This search looks for the biaxial strain in the (0001) plane that brings the density of NbN (NiAs type) to 8.32 g/cm³ (tolerance 0.01 g/cm³). Calculations use PBEsol in VASP. The available settings are limited to 0, +0.8, +1.6 and +2.4 %, and the answer must be sought among these.

Starting point 0 %, result 8.52 g/cm³. With the value too high and knowing that stretching a crystal usually lowers its density, we step over to +0.8 %. That run gives 8.42 g/cm³. Drawing a straight line through the last two points puts the target near +1.60 %. So next is +1.6 %: 8.32 g/cm³. That matches 8.32 g/cm³ within the tolerance. Search finished.